It is to be found which of 14 crystals that contain zirconium reaches a maximum zone-centre phonon frequency without LO shift of 493 cm⁻¹ to within 20 cm⁻¹. For this, SevenNet-l3i5 calculations in SevenNet 0.13.0 are run on one candidate at a time. For all candidates, the mean atomic mass is known in advance. The values are given in the following table.

```
candidate    structure  mean atomic mass (u)
Zr2HfN3          P-3m1                 67.16
Zr3Ti3In2C2       P4mm                 67.09
Zr2NbCN2          Imm2                 52.56
ZrCrAgTe4         P2/m                108.78
La2ZrNiO6       P4/mmm                 52.37
Sr2ZrRuO6         Pmna                 46.35
Zr3GeO8           Pmmm                 39.52
Ca2ZrSnO6           Pm                 38.61
ZrVB2           P4/mmm                 40.95
SrZrHfPbO6          Pm                 66.05
Mg2ZrHfO6       P4/mmm                 41.43
Ca2ZrTiO6       P4/mcc                 31.52
ZrReB4           P-6m2                 53.45
ZrAl2PbO6          R32                 44.84
```

For crystals that contain zirconium, it is known from earlier results that a higher mean atomic mass mostly goes with a lower maximum zone-centre phonon frequency without LO shift. Candidates are chosen with this in mind. A first calculation was made for Zr2NbCN2, giving 574 cm⁻¹. Since the result was too high, SrZrHfPbO6 was chosen next for its higher mean atomic mass of 66.05 u. A value of 717 cm⁻¹ was obtained. With SrZrHfPbO6, the result moved in the wrong direction, contrary to the rule of thumb. The mean atomic mass alone is evidently not decisive, and the search was carried on. Since the result was too high, ZrCrAgTe4 was chosen next for its higher mean atomic mass of 108.78 u. A value of 204 cm⁻¹ was obtained. To bring the result up, a candidate with a lower mean atomic mass is needed. The next calculation is for Zr2HfN3, with a mean atomic mass of 67.16 u, and gives 487 cm⁻¹. With this result, the crystal sought is identified, and the search is stopped.